AlP (zinc blende): setting the minimum direct gap by varying the thickness of a film with (110) faces

For AlP (zinc blende), the thickness of a film with (110) faces is sought at which the minimum direct gap comes to 1.974 eV (within 0.020 eV). Calculations with r2SCAN in GPAW 26.7.0 were used for this. The available settings are limited to 3.9, 7.7, 11.6 and 15.5 Å.

A first calculation was made at 3.9 Å, giving 2.902 eV. The first run was made at an extreme of the available settings, and its result was too high. Only settings on one side therefore remain, so 11.6 Å was tried next. This gave 2.015 eV.

Moving in the same direction, a run at 15.5 Å was made, since the last step did not go far enough. It yields 1.975 eV. The result is close enough to the target of 1.974 eV, and three runs were needed in total.